We seek the biaxial strain in the (11-20) plane at which GaN (wurtzite) has an electronic permittivity of 5.77. A deviation of 0.01 is accepted. The electronic permittivity is calculated with PBEsol, using VASP. Runs are possible at -1.6, -0.8, 0, +0.8 and +1.6 %, and at no other setting.

The first setting is 0 %. It gives 5.83.

The value is above the target. The direction to move is not yet known, so we try +1.6 %. The result is 6.00.

On a linear estimate, the target lies at about -0.56 %. The nearest setting we can use is -0.8 %. There the value is 5.77.

This is within the tolerance. No further run is needed.

The table below lists all runs described above, in the order in which they were made.

```json
[
  {"strain (%)": 0, "electronic relative permittivity": 5.83},
  {"strain (%)": 1.6, "electronic relative permittivity": 6.00},
  {"strain (%)": -0.8, "electronic relative permittivity": 5.77}
]
```